The mean nearest-neighbour distance of Si (Ia-3) depends on the share of Si replaced by Ge. We seek the setting that gives 2.327 Å, within 0.005 Å, using calculations with r2SCAN in VASP 6.6.1. Runs may be carried out at 0, 12.5, 50, 87.5 and 100 %, and at no other settings.

We begin at 100 %, which yields 2.431 Å.

The first run was made at the extreme setting, and the value obtained is too high. Only settings on one side remain, so 50 % is taken next. It gives 2.368 Å.

A straight line through the last two runs reaches the target at about 17 %. The nearest available setting is 12.5 %, which gives 2.330 Å.

This agrees with the target within the tolerance, and the search concludes.